# Finding the biaxial strain in the (10-10) plane that gives Cu3Au3Sn2 (P-6m2) a set mean nearest-neighbour distance

The biaxial strain in the (10-10) plane is sought at which the mean nearest-neighbour distance of Cu3Au3Sn2 (P-6m2) comes to 2.7351 Å (tolerance 0.0004 Å). Method: PBEsol in GPAW. The search is restricted to the settings -0.8, 0, +0.8 and +1.6 %.

The first run, at 0 %, gives 2.7299 Å. So far the value is too low, and stretching a crystal usually moves its atoms apart. This points to +1.6 %, giving 2.7358 Å. Bracketed by 0 % and +1.6 %, the target is sought at +0.8 %, which gives 2.7339 Å. Between neighbouring settings +0.8 % and +1.6 % the result passes 2.7351 Å without coming within the tolerance. Best: +1.6 %, 2.7358 Å. Interpolated estimate: about +1.31 %.